We look for a crystal with a minimum direct gap of 1.26 eV, within 0.04 eV. There are 12 sheets that contain selenium to choose from. Each candidate is calculated on its own, with PBE+D3(BJ) in VASP 6.6.1. We already know the mean nearest-neighbour distance of every candidate from earlier calculations:

\begin{tabular}{lrr}
\hline
candidate & form & mean nearest-neighbour distance (Å) \\
\hline
InSb3Te4Se2 & single layer & 2.9120 \\
BiSb5Te6Se3 & single layer & 2.9819 \\
Ga2Sb4Te3Se6 & 2 layers & 2.7068 \\
Hf2Sn2Se5S3 & single layer & 2.6130 \\
In2SeS & parallel, Se over S & 2.5981 \\
SnSe2 & parallel, Se over Se & 2.7273 \\
Sb2TeSe2 & turned 180°, Se over Te & 2.9045 \\
Al2SeS & parallel, Se over S & 2.3828 \\
Bi2Sb2Se3S3 & 2 layers & 2.7942 \\
ZrSe2 & 4 layers & 2.6875 \\
SbAsTeSe2 & turned 180°, Se over Te & 2.7732 \\
Sc2Te2Se & parallel, Te over Se & 2.7748 \\
\hline
\end{tabular}

Earlier results for sheets that contain selenium show a pattern. Those with a larger mean nearest-neighbour distance mostly have a smaller minimum direct gap. This guides our choice.

The search begins with Sb2TeSe2, which gives 0.53 eV.

This is too low. So we pick a crystal with a smaller mean nearest-neighbour distance: Ga2Sb4Te3Se6, with 2.7068 Å. It gives 0.39 eV.

The rule of thumb fails for Ga2Sb4Te3Se6. Its result moved away from the target. So the mean nearest-neighbour distance alone does not decide it. We go on. The next candidate, Al2SeS, has a smaller mean nearest-neighbour distance of 2.3828 Å, chosen because the last result was too low. Its result is 2.51 eV.

A straight line through the last two results reaches the target at a mean nearest-neighbour distance of about 2.5738 Å. The nearest remaining candidate is In2SeS, with 2.5981 Å. We get 1.35 eV.

The linear estimate for the mean nearest-neighbour distance is about 2.6148 Å. No crystal left matches it exactly. Hf2Sn2Se5S3 comes closest with 2.6130 Å and gives 1.25 eV.

So this crystal is the one we wanted. We stop.